Task: find the biaxial strain in the (100) plane at which the strain normal to the plane of Cd6TeSe5 (Cm) reaches 0.8 %, within 0.2 %. Calculations with LDA in VASP answer this. Runs are possible only at -1.6, -0.8, +0.8 and +1.6 %.

A first calculation at +1.6 % yields -1.8 %.

A crystal that is stretched in a plane usually gets thinner across it. As the value is too low, -0.8 % is the next setting to try. It gives 0.9 %.

That meets the target within the tolerance. The search stops here after two runs.

An interpolation between runs puts the exact value of 0.8 % near -0.711 %.